### Finding a crystal with a given electron affinity among films that contain indium

The target is an electron affinity of 3.255 eV, within 0.050 eV. The candidates are 11 films that contain indium. Each is calculated in turn with PBEsol in GPAW. The table gives the band gap for each candidate. These values come from earlier calculations.

| candidate | crystal structure | film | band gap (eV) |
|---|---|---|---|
| Al3InAs4(010) | Cm | 6.1 Å | 0.30 |
| Ga4InSb2As3(010) | Cm | 4.2 Å | 1.25 |
| InAs(110) | zinc blende | 17.2 Å | 0.40 |
| AlGaInSb3(010) | Cm | 13.3 Å | 0.62 |
| AlIn2AsP2(11-20) | P3m1 | 8.2 Å | 1.21 |
| InTe(010) | C2/m | 4.5 Å | 0.76 |
| AgInTe2(11-20) | P3m1 | 6.8 Å | 0.80 |
| InCuTe2(110) | I-42d | 6.5 Å | 0.25 |
| NaInS2(11-20) | R-3m | 3.8 Å | 2.61 |
| Al3Ga2InAs6(010) | Cm | 6.1 Å | 0.25 |
| InCuSeS(010) | Cc | 8.0 Å | 0.72 |

The choice rests on earlier results for films that contain indium. There, a larger band gap mostly comes with a smaller electron affinity.

First candidate: Al3Ga2InAs6(010), with an electron affinity of 5.014 eV.

Too high. The next candidate needs a larger band gap. We take NaInS2(11-20), at 2.61 eV. The result is 3.231 eV.

This crystal meets the target of 3.255 eV. The search stops here.